The task is to find the pressure at which H10C14SNO (P2_1/c) has a band gap of 2.50 eV, to within 0.01 eV. The calculations use DD-r2SCANH in the unnamed code. Before the calculations, each structure was relaxed using r2SCAN+D3(BJ). The choice of settings is limited to 0, 0.5, 1, 1.5 and 2 GPa.

A first run at 1.5 GPa returns 2.36 eV. Since the value is too low and the direction is unknown, we try 2 GPa. This gives 2.31 eV.

A straight line through the last two points hits the target at about 0.10 GPa. At 0 GPa, the closest available, we obtain 2.57 eV. From the last two runs, a linear estimate gives roughly 0.54 GPa. The nearest setting is 0.5 GPa, with a result of 2.50 eV. The value is close enough to the target, so the search ends after four runs.